Finding a match for a specified band gap among crystals of four elements

We searched among 13 crystals of four elements for one with a band gap of 3.28 eV, within 0.10 eV, calculating the band gap with PBE in VASP 6.6.1 for one candidate at a time.

The following table gives, for each candidate, the formation energy known from earlier calculations.

```
candidate   structure  formation energy (eV/atom)
Y4CdAs4S          R3m                      -0.950
CoNiRu6Si4         Pm                      -0.385
NiSnBi2O8        C2/m                      -0.908
ScAlIn2N4       I-42m                      -0.665
LaCuAsCl          R3m                      -0.888
NiPtSiGe         P2_1                      -0.315
Ga2InAs2P        Imm2                      -0.316
LaLu2YO6           Pm                      -3.448
ZrHf2C2N        P-3m1                      -1.291
LuTa2BiSe8         Cm                      -0.665
La2YAl3O9        Cmmm                      -3.273
TiTa3NbC5         R3m                      -0.706
KAg2AuO2         Imm2                      -0.222
```

The choice of candidates was guided by earlier results for crystals of four elements, in which a higher formation energy mostly goes together with a smaller band gap.

For the first candidate, LaCuAsCl, we obtain a band gap of 1.83 eV.

This is below the target, so we turned to a crystal with a lower formation energy, namely ZrHf2C2N (-1.291 eV/atom), which gives 0.00 eV.

Contrary to the rule of thumb, the result for ZrHf2C2N moved away from the target, indicating that the formation energy is not the sole factor, and the search continued with the remaining candidates. As the value lies below the target, the search continued with LaLu2YO6, which has a lower formation energy of -3.448 eV/atom and gives 3.54 eV.

A straight line through the last two results puts the target at a formation energy of about -3.290 eV/atom. Of the candidates left, La2YAl3O9 comes nearest, with -3.273 eV/atom. It gives 3.24 eV.

The crystal thus meets the target of 3.28 eV within the tolerance and is the one the search was aimed at.